Among 14 crystals of space group Pmmm, one with a maximum zone-centre phonon frequency without LO shift of 425.29 cm⁻¹ (tolerance 20.00 cm⁻¹) is sought. Each candidate is calculated separately, PBE in the unnamed plane-wave code. Candidates with their known mean atomic mass:

| candidate | mean atomic mass (u) |
|---|---|
| HfPdWSi | 124.21 |
| BaCaGa4 | 76.05 |
| SrHfSnPbO6 | 68.80 |
| NbCoSi2 | 52.00 |
| BaMgGa4 | 73.42 |
| TiVSi2 | 38.74 |
| BaSrGa4 | 83.97 |
| ZrTiSi2 | 48.82 |
| HfTi2VSi4 | 54.69 |
| Ti4Al3Ga | 42.77 |
| TaInB4 | 56.50 |
| Ti3VSi2Ge2 | 49.50 |
| Mn2HgSn | 107.29 |
| FePd3 | 93.78 |

Earlier results for crystals of space group Pmmm show that those with a higher mean atomic mass mostly have a lower maximum zone-centre phonon frequency without LO shift. This guides the choice of the next candidate. Run 1, HfPdWSi: 265.78 cm⁻¹. To bring the value up, Mn2HgSn is chosen for its lower mean atomic mass (107.29 u). Result: 174.90 cm⁻¹. The rule of thumb fails for Mn2HgSn: its result moved away from the target. So mean atomic mass is not the only factor. The search goes on. To bring the value up, BaCaGa4 is chosen for its lower mean atomic mass (76.05 u). Result: 222.37 cm⁻¹. Below target. Next is NbCoSi2, with a lower mean atomic mass of 52.00 u: 405.86 cm⁻¹. That is within the tolerance around the target of 425.29 cm⁻¹, so this crystal is the answer. The search took four runs.